For Hf2TeSe2S (P3m1), the pressure is adjusted until the calculated lattice parameter a lies within 0.002 Å of 3.724 Å. All runs use rev-vdW-DF2 in CP2K 2026.2. Calculations are available only at the following settings: 0, 0.5, 1, 1.5 and 2 GPa.

Starting at 0.5 GPa, the result is 3.744 Å. The setting 1 GPa is chosen next, since the value so far is too high and pressure usually shortens the lattice parameters. The calculation at 1 GPa gives 3.733 Å. From the last two runs a linear estimate gives about 1.41 GPa, so the next run is at 1.5 GPa, the nearest setting to it. It returns 3.723 Å. The result lies within the tolerance, so the search ends here.